Among 9 crystals of four elements, we look for one whose effective hole mass comes to 1.17 mₑ, allowing 0.06 mₑ. The effective hole mass is obtained with PBEsol in the unnamed plane-wave code, candidate by candidate. Earlier calculations give the band gap of each candidate, as listed in the following table.

```
candidate	structure	band gap (eV)
LiGa2AgSe4	I-4	1.2
Al4SbAs2P	Cm	0.8
Li12Au4SO11	Amm2	1.5
Mg2BiSb3O12	Cmm2	0.5
GaInC3N6	R3c	2.0
KScZr2O6	Amm2	3.5
HfTi2SiO8	Pm	1.8
Al3SbAsP	P3m1	0.4
Y6AlGaN8	C2/m	0.4
```

Previous results for crystals of four elements indicate that a larger band gap mostly comes with a larger effective hole mass. Candidates are chosen with this in mind.

The first candidate is Al4SbAs2P, whose effective hole mass comes out at 0.24 mₑ.

This is too low, so a crystal with a larger band gap comes next: GaInC3N6, with 2.0 eV. It gives 1.89 mₑ.

The linear estimate from the last two results is a band gap of about 1.5 eV. Closest to this among those left is Li12Au4SO11 at 1.5 eV, giving 1.77 mₑ.

Above the target as it is, this result calls for a crystal with a smaller band gap. The choice falls on LiGa2AgSe4, with 1.2 eV, which gives 0.37 mₑ.

In this case the search yields no crystal that meets the requirement. According to the calculations and the rule that directed the choice of candidates, the band gap sought lies between 1.2 eV and 1.5 eV. None of the untried crystals has a value there. The closest of the results, 1.77 mₑ, was obtained for Li12Au4SO11 in the course of four runs.